The question here is the pressure at which PbTiO3 (cubic perovskite) attains a minimum direct gap of 1.46 eV, within 0.01 eV, and it is answered by calculations with PBEsol in GPAW 26.7.0. Before these calculations, the structures were relaxed with another method, r2SCAN. Runs could be performed at 0, 4, 8 and 12 GPa and at no other settings.

Starting at 0 GPa, the value obtained is 1.49 eV.
With the first run placed at the extreme end of the range and its result too high, the search could only move in one direction. 4 GPa was therefore tried next, giving 1.46 eV.
That result is within the tolerance, and no further runs were needed.